This search looks for the share of In replaced by Ga that brings the density of ScInN2 (P3m1) to 4.941 g/cm³ within 0.030 g/cm³. All runs use PBE in the unnamed plane-wave code. We can run the calculations at 0, 33.3, 66.7 and 100 %, and at no other settings.

The search begins at 100 %, which gives 4.495 g/cm³.
Too low at the extreme setting means the remaining settings are all on one side. The next run uses 33.3 % and returns 4.958 g/cm³.
With this result inside the tolerance, no further runs are needed.